For ZnSiN2 (P3m1), we seek the biaxial strain in the (0001) plane at which the Debye temperature comes to 677 K within 1 K, using PBEsol calculations in Quantum ESPRESSO. Calculations are available only at -2, -1, 0, +1 and +2 %, so the answer must be chosen from these settings.

The first run, at 0 %, gives 673 K. With the value below the target and no slope available from one run, a second run is made at +1 %, giving 666 K.

A straight line through the two latest results gives about −0.6 % for the target. The nearest available setting, −1 %, yields 679 K. No available setting meets the target. The results for −1 % and 0 %, which are neighbouring settings, bracket 677 K, but neither lies within the tolerance. The closer is −1 %, with 679 K, and a straight line between the two results reaches 677 K at about −0.7 %.